# Search over thickness of a film with (10-10) faces for a target maximum atomic spin moment of CoPd (R-3m)

The question addressed is at which thickness of a film with (10-10) faces the maximum atomic spin moment of CoPd (R-3m) reaches 1.986 μB, within 0.004 μB. This is answered by PBE calculations in VASP. For this question, results can be obtained at 3.9, 4.6, 5.4 and 6.2 Å only.

A first run was made at 4.6 Å, giving 2.017 μB.

A second run at 6.2 Å was needed, because the value was too high and one run alone gives no direction. It yielded 1.985 μB.

As the target is reached within the tolerance, the search is stopped. Two runs were made in all.